Searching crystals with the spinel structure that contain sulfur for a given maximum atomic spin moment

Which of these 8 crystals with the spinel structure that contain sulfur reaches a maximum atomic spin moment of 1.21 μB, within 0.06 μB? Candidates are calculated singly with PBEsol in Quantum ESPRESSO.

Below, mean nearest-neighbour distance for each candidate, taken from earlier calculations.

```
candidate  mean nearest-neighbour distance (Å)
Ti2FeS4                                  2.258
Mn2ZnS4                                  2.287
V2CuS4                                   2.243
Cr2HgS4                                  2.400
ZnFe2S4                                  2.257
MnCr2S4                                  2.355
Cr2CdS4                                  2.401
ZnCr2S4                                  2.332
```

For crystals with the spinel structure that contain sulfur, earlier results show that those with a larger mean nearest-neighbour distance mostly have a larger maximum atomic spin moment, so the choice follows mean nearest-neighbour distance.

We start with Ti2FeS4: 2.45 μB. The result is above the target, so we move to a smaller mean nearest-neighbour distance and take V2CuS4, at 2.243 Å. Result: 1.18 μB. This is the one looked for. It agrees with 1.21 μB within the tolerance.